# Matching a set minimum direct gap within a group of crystals that contain arsenic

We look among 12 crystals that contain arsenic for a minimum direct gap of 1.3 eV within 0.1 eV, calculating one candidate after another with PBE+D2 in Quantum ESPRESSO 7.5. Earlier calculations give the volume per atom of each candidate:

```
candidate     structure  volume per atom (Å³)
KSr2AsBr2         P-6m2                 34.44
KSr2AsI2          P-6m2                 38.17
KSr2AsCl2         P-6m2                 31.87
LiMgAs     half-Heusler                 19.17
Al4As3P           P-43m                 21.88
BAs         zinc blende                 13.60
Al3SbAs2           P3m1                 24.47
Al3As2P            P3m1                 21.69
GaIn2AsP2          Imm2                 23.92
Al2SbAs             R3m                 25.47
AlAs           wurtzite                 22.51
As2O3              Fdd2                 17.10
```

The choice is guided by earlier results for crystals that contain arsenic: a larger volume per atom mostly means a smaller minimum direct gap.

1. First: Al3As2P, giving 2.2 eV.
2. To come down, the search turns to a larger volume per atom: Al2SbAs (volume per atom 25.47 Å³) yields 0.5 eV.
3. Linear estimate from the last two results: volume per atom about 23.69 Å³. Closest remaining: GaIn2AsP2 at 23.92 Å³, result 0.7 eV.
4. Too low. Next is Al4As3P, whose volume per atom is smaller (21.88 Å³). Result: 1.3 eV.

This crystal is therefore the answer, found after four runs.